Which of 9 crystals that contain titanium has a formation energy of -3.04 eV/atom, to within 0.10 eV/atom? The formation energy is obtained candidate by candidate from PBEsol calculations in ABINIT. Each candidate's mean nearest-neighbour distance has been determined in earlier calculations. The values are as follows.

| candidate | structure | mean nearest-neighbour distance (Å) |
|---|---|---|
| HfTiWN3 | P3m1 | 2.154 |
| Ba2HfTiO6 | Fm-3m | 2.167 |
| KScTi2O6 | I-42m | 2.036 |
| TiRh | R-3m | 2.622 |
| BaTiPbO4 | I4mm | 2.152 |
| BaSr2ZrTi2O9 | P-3m1 | 2.131 |
| TiAlWC | P-6m2 | 2.267 |
| TiO2 | P3_121 | 1.809 |
| TiRh | CsCl type | 2.662 |

Earlier calculations on crystals that contain titanium indicate that mean nearest-neighbour distance and formation energy mostly rise together: a larger mean nearest-neighbour distance usually accompanies a higher formation energy. The candidates are chosen accordingly.

1. The initial calculation, for TiRh (CsCl type), yields -0.72 eV/atom.
2. The value lies above the target. The search therefore moves to HfTiWN3, with a smaller mean nearest-neighbour distance of 2.154 Å, and obtains -1.31 eV/atom.
3. This is too high, so a crystal with a smaller mean nearest-neighbour distance is taken next: KScTi2O6, whose mean nearest-neighbour distance is 2.036 Å. It gives -2.98 eV/atom.

This crystal is therefore the one sought, and the search ends.